At what biaxial strain in the (11-20) plane does the volume per atom of ScInO3 (P3m1) reach 12.534 Å³, within 0.030 Å³? Calculations with MACE-MPA-0 in MACE 0.3.16 answer this. Only a limited set of settings is available. It consists of -2.4, -1.2, 0, +1.2 and +2.4 %.

The first run, at +1.2 %, gives 12.373 Å³.
Here the result is too low. It is known that stretching a crystal usually gives it more volume. Following this, we try +2.4 %. It yields 12.551 Å³.
That is close enough to 12.534 Å³. The search stops after two runs.
Exactly 12.534 Å³ lies at about +2.29 %, interpolated between runs.